# Tuning the volume per atom of CuAgAs2S2 (Pmn2_1) through the strain along [100] under uniaxial stress

Using CP2K 2026.2 with PBE+D3, we search for the strain along [100] under uniaxial stress at which the volume per atom of CuAgAs2S2 (Pmn2_1) equals 21.16 Å³ to within 0.01 Å³. We are restricted here to a fixed set of settings, namely -1.5, -1, -0.5 and 0 %.

A first run at 0 % gives a value of 21.21 Å³. We know that stretching a crystal usually gives it more volume. With the current value too high, this points to −1 % as the next setting, and the run there gives 21.13 Å³.

A straight line through the last two runs reaches the target at about −0.62 %. The nearest setting available is −0.5 %, which gives 21.17 Å³. This is within the tolerance, so the search ends here.